Among 12 films that contain zinc, one is sought whose ionisation energy equals 5.76 eV within 0.10 eV. The candidates are calculated one after the other with HSE06@PBE in GPAW. The geometries used here come from a relaxation carried out beforehand with PBEsol.

For each candidate, the band gap has already been calculated. The values are as follows.

```
candidate          crystal structure                     film  band gap (eV)
Zn3HgS4(11-20)                  P3m1                    7.7 Å          2.918
MgZnO2(100)                   Pmn2_1                    8.2 Å          3.924
ZnCd2Te2Se(11-20)               P3m1                    8.8 Å          2.158
ZnCdSnO4(010)                      –  10 Å, Zn at the surface          2.455
ZnCdTe2(11-20)                     –   9 Å, Te at the surface          2.358
ZnF2(110)                     rutile                   10.0 Å          5.511
Zn4TeSe2S(11-20)                P3m1                    6.0 Å          3.073
Zn2GeO4(110)                   I-42d                   10.1 Å          3.465
Zn5Se3S2(110)                      –   10 Å, S at the surface          2.830
MgZn2SnO4(010)                     –  11 Å, Sn at the surface          2.946
CdZnS2(11-20)                    R3m                    5.9 Å          3.075
ZnGeO3(11-20)                    R-3                    7.5 Å          3.699
```

Since earlier results for films that contain zinc show that a larger band gap mostly accompanies a higher ionisation energy, this relation serves as a guide in choosing among the candidates.

The search begins with Zn2GeO4(110). Its ionisation energy is calculated to be 9.29 eV. As the value exceeds the target, the next candidate should have a smaller band gap. This is ZnCd2Te2Se(11-20), at 2.158 eV, which gives 5.83 eV. This crystal is therefore the one sought, and the search ends.